# The density of crystals of space group R-3m compared with a target value

Among 16 crystals of space group R-3m, a crystal with a density of 4.23 g/cm³, within 0.20 g/cm³, is sought. Calculations with GFN1-xTB in tblite 0.8.0 are carried out for one candidate after another. The mean atomic mass of each candidate is already known and is listed below.

| candidate | mean atomic mass (u) |
|---|---|
| Ti5C2N3 | 30.5 |
| Ti2N | 36.6 |
| TiVC2 | 30.7 |
| SiGe2Sn | 73.0 |
| CuAg3Br4 | 88.3 |
| CuAg3I4 | 111.8 |
| TiSi5N8 | 21.5 |
| Cu2ICl | 72.4 |
| SiC4 | 15.2 |
| HfTi3N4 | 47.3 |
| ZrSi5N8 | 24.6 |
| Nb4Se3 | 86.9 |
| Ru | 101.1 |
| Ti4WC5 | 43.5 |
| HfTi6C7 | 39.3 |
| CuAg3Cl4 | 66.1 |

A trend known from earlier results for crystals of space group R-3m was used: a higher mean atomic mass mostly goes with a higher density.

First, Ti2N is calculated, giving a density of 4.99 g/cm³. A crystal with a lower mean atomic mass is required, as the last value is too high. ZrSi5N8, whose mean atomic mass is 24.6 u, yields 4.30 g/cm³. The target of 4.23 g/cm³ is matched within the tolerance by this crystal, and the search was closed after two runs.